## Which of the films with (11-20) faces that contain arsenic has the ionisation energy we want

Which of 14 films with (11-20) faces that contain arsenic has an ionisation energy of 5.103 eV, within 0.080 eV? To find out, we run PBEsol calculations in Quantum ESPRESSO 7.5, one candidate per run.

Here is the mean nearest-neighbour distance for every candidate, taken from earlier calculations:

| candidate | crystal structure | film | mean nearest-neighbour distance (Å) |
|---|---|---|---|
| CdAs2O6(11-20) | P-31m | 9.8 Å | 1.8471 |
| GaInAsP(11-20) | P3m1 | 8.1 Å | 2.4215 |
| AlInAsP(11-20) | R3m | 6.1 Å | 2.4291 |
| PdAs2O6(11-20) | P-31m | 9.8 Å | 1.8479 |
| GaInSbAs(11-20) | P3m1 | 6.5 Å | 2.5355 |
| AlAs(11-20) | wurtzite | 4.0 Å | 2.4022 |
| In5As3P2(11-20) | R3m | 4.2 Å | 2.5379 |
| AlGa3As3P(11-20) | R3m | 4.0 Å | 2.3611 |
| Al3B5As2N10(11-20) | – | 7 Å, As at the surface | 1.6119 |
| Ga2In2AsPN2(11-20) | – | 7 Å, P at the surface | 2.1471 |
| GaIn4SbAs4(11-20) | R3m | 4.3 Å | 2.5583 |
| MgCd2AsP(11-20) | P3m1 | 8.4 Å | 2.6207 |
| In3As2P(11-20) | P3m1 | 8.5 Å | 2.5725 |
| Cd2AsBr(11-20) | P3m1 | 4.2 Å | 2.6439 |

Here is what guides the choice: among films with (11-20) faces that contain arsenic, a larger mean nearest-neighbour distance mostly goes with a lower ionisation energy, going by earlier results.

First up is AlInAsP(11-20), at 5.299 eV. That is too high, so a crystal with a larger mean nearest-neighbour distance comes next: GaInSbAs(11-20), with a mean nearest-neighbour distance of 2.5355 Å. It gives 5.049 eV. Here we have it: this crystal is the one we wanted.